Using UPET 0.3.1 with PET-OMat-S, we search for the biaxial strain in the (001) plane that gives Nb2NiSnO8 (C2/m) a mean nearest-neighbour distance of 1.9026 Å, accepting any result within 0.0004 Å of this value. Runs are available at -1, -0.5, 0, +0.5 and +1 % and at no other setting.

Starting at 0 %, we obtain 1.8980 Å. As the current result is too low and stretching a crystal usually moves its atoms apart, the search continues on the side this indicates, with +0.5 %. That run gives 1.9003 Å. The linear estimate from the last two runs places the target at roughly +1.00 %, so the next run is made at +1 %, the nearest setting available. It gives 1.9028 Å. With this value inside the tolerance, the search is complete after three runs.

Below, the runs are listed one by one in the order in which they were made.

```json
[
  {"strain (%)": 0, "mean nearest-neighbour distance (Å)": 1.8980},
  {"strain (%)": 0.5, "mean nearest-neighbour distance (Å)": 1.9003},
  {"strain (%)": 1, "mean nearest-neighbour distance (Å)": 1.9028}
]
```